Using MACE-MPA-0 in MACE, we looked for the biaxial strain in the (110) plane at which the in-plane stress of Ge4SnTe2Se3 (I4mm) equals -2.336 GPa to within 0.200 GPa. Only the settings -2, -1, +1 and +2 % are available for runs, so the search is limited to these.

Starting from -1 %, the result is -1.147 GPa.

Our current value is too high. Physics points the way here: more stretching needs more tensile stress. Following that, we moved to -2 % and obtained -2.463 GPa.

This meets the tolerance, and the search is finished.

Interpolated between the runs, the setting for exactly -2.336 GPa comes out at about -1.90 %.